### Finding the biaxial strain in the (0001) plane that gives CaCN2 (R-3m) the wanted maximum zone-centre phonon frequency without LO shift

This entry searches for the biaxial strain in the (0001) plane at which the maximum zone-centre phonon frequency without LO shift of CaCN2 (R-3m) is 2047.8 cm⁻¹, allowing 0.8 cm⁻¹. WC calculations in SIESTA 5.4.2 supply the values. The setup allows runs at -0.75, 0, +0.75 and +1.5 %, with no settings in between or beyond these.

First run: at -0.75 %, the value is 2064.0 cm⁻¹. The value from the first run, taken at an end of the range, was too high. The settings left to try all lie on the same side of it. Of these, 0 % is next, with a result of 2058.7 cm⁻¹. The straight line through the two latest points crosses the target at roughly +1.54 %. At +1.5 %, the nearest setting, the value is 2047.7 cm⁻¹. This lies within the tolerance of the target, so the search ends here.